We looked among 14 crystals that contain lanthanum for one whose bulk modulus came to 45.18 GPa, within 3.00 GPa, calculating one candidate after another with PET-OMAD-S in UPET. Earlier calculations had already given the volume per atom of each candidate, as listed below.

| candidate | volume per atom (Å³) |
|---|---|
| KLaO2 (R-3m) | 18.0 |
| LaZnGaPt (R3m) | 20.7 |
| LaTaO4 (C2/c) | 13.9 |
| LaHfPt2 (Amm2) | 21.3 |
| La2Bi (I4/mmm) | 33.1 |
| LaN (rock salt) | 18.5 |
| La2AsP (P4/mmm) | 28.1 |
| LaTlAsCl (R3m) | 31.0 |
| La4AsP3 (Pm-3m) | 27.5 |
| LiLa2Ag3 (R-3m) | 22.0 |
| LiLa3Ag4 (Im-3m) | 25.0 |
| La2ZnPtGe2 (P-6m2) | 22.5 |
| LaAgSb2 (P4/nmm) | 25.5 |
| LaScO3 (P-6m2) | 18.6 |

The choice of candidates drew on a pattern seen earlier in crystals that contain lanthanum: where the volume per atom was larger, the bulk modulus was mostly lower. The search began with KLaO2, which gave 97.87 GPa. Since the value was above the target, LiLa3Ag4 was tried next, with a larger volume per atom of 25.0 Å³. The result was 49.95 GPa. The last two points, on a straight line, placed the target at a volume per atom of about 25.7 Å³. Among those left, LaAgSb2 with 25.5 Å³ came closest. Its result was 66.45 GPa. LaAgSb2 went against the rule of thumb and moved the result away from the target. Other factors besides the volume per atom were at work, and the search continued. With the result too high, the next pick was La2AsP, whose volume per atom was larger at 28.1 Å³. It gave 76.16 GPa. Contrary to the rule of thumb, La2AsP took the value further from the target. The volume per atom alone did not decide the outcome, and the search continued. With the result too high, the next pick was La2Bi, whose volume per atom was larger at 33.1 Å³. It gave 45.78 GPa. This was the crystal in question, since its value lay within the tolerance of the target.